Target: electron affinity of 2.66 eV (tolerance 0.08 eV). Candidates: 11 films that contain silicon. Method: HSE06@PBE, GPAW, one candidate per run. All structures had been relaxed beforehand using r2SCAN.

Earlier calculations give the following band gap for each candidate.

```
candidate        crystal structure              film  band gap (eV)
Cs2SiF6(110)                 Fm-3m             6.3 Å          8.404
SiGe4(100)                    C2/m   5.7 Å, H-capped          2.470
Si3Ge2Sn(11-20)               P3m1   6.0 Å, H-capped          2.096
Si5Sn(11-20)                  P3m1   4.0 Å, H-capped          2.751
MgSiN2(010)                 Pna2_1             9.7 Å          4.252
Li2SiO3(110)                Cmc2_1             4.6 Å          5.801
LaTaSiGeO8(100)              I-4m2             6.9 Å          4.824
SiGe5(100)                   I-4m2   8.0 Å, H-capped          1.833
K2SiF6(110)                  Fm-3m            11.4 Å          8.988
Si4GeSn(11-20)                P3m1   6.1 Å, H-capped          2.081
SiC(10-10)                wurtzite  13.3 Å, H-capped          3.575
```

Earlier results for films that contain silicon show that those with a larger band gap mostly have a smaller electron affinity. This guides the choice of candidates.

Candidate 1: Li2SiO3(110), result 2.02 eV.

Since the value is below the target, SiC(10-10) is chosen for its smaller band gap (3.575 eV). Result: 1.93 eV.

With SiC(10-10), the search moved away from the target, showing that band gap is not all that counts. Since the value is below the target, SiGe5(100) is chosen for its smaller band gap (1.833 eV). Result: 2.96 eV.

Linear estimate from the last two results: band gap ≈ 2.340 eV. Nearest remaining candidate: SiGe4(100) (2.470 eV), result 2.92 eV.

The value is too high. Si5Sn(11-20), whose band gap is larger at 2.751 eV, is calculated next and gives 2.71 eV.

The result matches 2.66 eV, so this crystal is the one sought. The search ends after five runs.